# Finding a target Young's modulus among crystals of space group P3m1

We search 10 crystals of space group P3m1 for a Young's modulus of 92 GPa within 3 GPa, running rVV10 in the unnamed code for one candidate after another. Known values of mean nearest-neighbour distance from earlier calculations are collected here for all candidates.

```
candidate	mean nearest-neighbour distance (Å)
BaAlSiH	2.1540
Bi5SbTe7Se2	3.1069
Pb3I5Br	3.2359
Ga4TeSe3	2.5237
Sn4Se7S	2.7402
Si4Se7S	2.4585
Sc2GeSb2Te7	2.9691
VW3Se2S6	2.4468
Sn3I5Br	3.1905
Mo4Te3Se3S2	2.5973
```

Previous results for crystals of space group P3m1 show mean nearest-neighbour distance and Young's modulus moving in opposite directions in most cases, with a larger mean nearest-neighbour distance usually paired with a lower Young's modulus. This guides the selection.

First, Bi5SbTe7Se2 is calculated, giving a Young's modulus of 51 GPa.

Too low. The next candidate, Ga4TeSe3, has a smaller mean nearest-neighbour distance of 2.5237 Å and gives 40 GPa.

Contrary to the rule of thumb, Ga4TeSe3 moved the result away from the target. The mean nearest-neighbour distance alone does not decide. Since the value is too low, we choose BaAlSiH, whose mean nearest-neighbour distance is smaller at 2.1540 Å. The result is 91 GPa.

With this result, the sought crystal is found and the search is complete.